This search looks for the pressure at which the lattice parameter c of Cd3Hg3Te5S (Pmmm) comes to 12.725 Å, to within 0.020 Å. PBE calculations, run in the unnamed code. We can compute at 0, 1.5, 3 and 6 GPa, and at no setting in between.

The starting run, at 3 GPa, yields 12.616 Å. Current result: too low. Because pressure usually shortens the lattice parameters, 1.5 GPa is the setting to try next. The run gives 12.718 Å. The target is met within tolerance after two runs. No further runs.